We are looking for a crystal among 12 crystals that contain selenium whose band gap is 2.1 eV, to within 0.1 eV. Each candidate is calculated with G0W0@PBE in VASP 6.6.1, one after the other. We did not relax the structures with the same method. They had been relaxed with PBE+D3(BJ) before these calculations. Below is the mean atomic mass of each candidate, which is available before any of the new calculations.

```
candidate     structure  mean atomic mass (u)
W2Se3S               Cm                   106
AlGaSeS            P3m1                    52
Ga4Se3S              Pm                    68
ZrHf3Se4S4         P3m1                    89
Sb2TeSe2           R-3m                   106
GaIn3Se4             P1                    91
ScBiTe2Se           R3m                   118
HfSeS               R3m                    97
W4Se3S5              P1                    94
Sn2SeS3              Cm                    69
WMo3Te2Se4S2         Pm                    92
GaInSeS           P-3m1                    74
```

For crystals that contain selenium, previous results suggest that the mean atomic mass and the band gap tend to move in opposite directions: a higher mean atomic mass mostly means a smaller band gap. The search makes use of this.

Our first calculation was for Sb2TeSe2. Its band gap is 0.3 eV. The target lies higher, so we went to a crystal with a lower mean atomic mass: AlGaSeS, at 52 u, which gives 2.1 eV. This is within the tolerance, so this crystal is the one sought.